Tuning the maximum zone-centre phonon frequency without LO shift of VIr (P4/mmm) through the biaxial strain in the (001) plane

To see where the maximum zone-centre phonon frequency without LO shift of VIr (P4/mmm) comes to 256.2 cm⁻¹ within 0.9 cm⁻¹, I varied the biaxial strain in the (001) plane and calculated each case with PBEsol in GPAW. Of all the settings, only -0.75, 0, +0.75 and +1.5 % are open to me for runs.

My first run, at 0 %, gave 250.8 cm⁻¹. Since the value was too low and one run says nothing about the direction, I checked +1.5 % too and found 236.7 cm⁻¹. A linear estimate from the two latest runs gives about -0.57 %. The nearest available setting is -0.75 %, and there the result was 255.6 cm⁻¹. This is close enough to 256.2 cm⁻¹, and the search ended with that run.